Target: a lattice parameter a of 6.052 Å ± 0.004 Å for MgZnSnO4 (Imma). Runs with PBEsol in VASP vary the pressure until the target is met. Runs are possible only at 0, 1.5, 3 and 6 GPa.

A run at 1.5 GPa opens the search with 6.031 Å.

The value so far is too low. Since pressure usually shortens the lattice parameters, the next run uses 0 GPa. It gives 6.053 Å. This lies within the tolerance, so the search ends after two runs.